Using VASP 6.6.1 with rev-vdW-DF2, Young's modulus is calculated candidate by candidate to find which of 9 crystals that contain molybdenum reaches 79.7 GPa within 0.9 GPa.

From earlier calculations, the formation energy of every candidate is already known and is given in the following table.

| candidate | structure | formation energy (eV/atom) |
|---|---|---|
| MoTeSe | P-6m2 | -0.44 |
| WMoSe4 | P-6m2 | -0.62 |
| WMoS4 | P-6m2 | -1.00 |
| WMo3S8 | P-6m2 | -1.02 |
| WMoTe4 | P-6m2 | -0.15 |
| WMoO4 | P-6m2 | -2.07 |
| MoTeS | P6_3mc | -0.60 |
| CrMoS4 | P-6m2 | -0.92 |
| WMoTeS3 | Pm | -0.76 |

Guided by earlier results for crystals that contain molybdenum, in which a higher formation energy mostly accompanies a lower Young's modulus, the search picks candidates accordingly.

The first candidate, WMoTeS3, gives a Young's modulus of 83.6 GPa.

Since the value is too high, WMoSe4 is tried next, having a higher formation energy of -0.62 eV/atom. It yields 87.9 GPa.

For WMoSe4, the value departs from the target despite the guidance from formation energy. Other factors evidently matter, and the search goes on. A higher formation energy is needed, and MoTeSe (-0.44 eV/atom) is calculated next, returning 80.3 GPa.

This crystal is the one sought, and the search ends after three runs.